Among 12 crystals that contain zinc, we calculate the minimum direct gap of one candidate at a time with LDA in FLEUR MaX-R8.1, looking for one within 0.100 eV of 0.963 eV. The atomic positions and cell shapes come from an earlier relaxation with PBEsol. Here is the known mean atomic mass for each candidate:

| candidate | structure | mean atomic mass (u) |
|---|---|---|
| LiZnPTe4 | I-4 | 88 |
| MgZnTe2 | P-4m2 | 86 |
| HfZn2GeO6 | R3 | 48 |
| ZnSnO3 | R3c | 46 |
| Zn3Te2Se | Imm2 | 88 |
| KZnF3 | cubic perovskite | 32 |
| MgZnO2 | I4_1/amd | 30 |
| Zn3HgSe4 | P-4m2 | 89 |
| MgZnO2 | Pmn2_1 | 30 |
| Zn2CdS3 | I-4m2 | 57 |
| KZnSb | P6_3mc | 75 |
| ZnIn2Te4 | I-4 | 115 |

The choice is guided by a pattern seen earlier in crystals that contain zinc. Those whose mean atomic mass is higher mostly have a smaller minimum direct gap.

MgZnO2 (I4_1/amd) goes first, and its minimum direct gap comes out at 3.145 eV. The result is above the target, so we turn to a crystal with a higher mean atomic mass, namely MgZnTe2 (86 u), which gives 1.418 eV. The value lies above the target. A crystal with a higher mean atomic mass should help, so Zn3HgSe4 (89 u) is next, giving 0.316 eV. That falls short of the target, which points to a lower mean atomic mass. The choice is LiZnPTe4, with a mean atomic mass of 88 u, and it comes out at 1.030 eV. This crystal fits the target of 0.963 eV, and the search ends here.